Runs with PET-OMAD-S in UPET are used to find the share of S replaced by Se at which SrS (rock salt) has a lattice parameter a of 5.9742 Å, to within 0.0100 Å. Calculations are available only at the following settings: 0, 25, 50, 75 and 100 %.

At 75 %, the first run yields 6.1423 Å. Too high so far. To find out which way to move, a second run is made at 50 %, and it yields 6.0896 Å. Continuing in the same direction, the next run is made at 25 %, and gives 6.0308 Å. A straight line through the last two runs reaches the target at about 1 %. The nearest available setting is 0 %, which gives 5.9696 Å. As this falls within the tolerance, the search is complete.